Calculations with PBEsol in the unnamed plane-wave code are used to find the share of In replaced by Ga that brings the mean nearest-neighbour distance of ScInN2 (P3m1) to 1.9970 Å, within 0.0060 Å. Calculations are available only at the following settings: 0, 33.3, 66.7 and 100 %.

A first run is made at 0 %. It gives 2.1085 Å. Because the first setting lay at the limit of the range and the value came out too high, only one side is left to search. The run at 66.7 % gives 2.0212 Å.

A linear estimate from the last two runs points to about 85 %. The closest setting available is 100 %, which gives 1.9966 Å. The value falls inside the tolerance around the target, 1.9970 Å, and the search ends.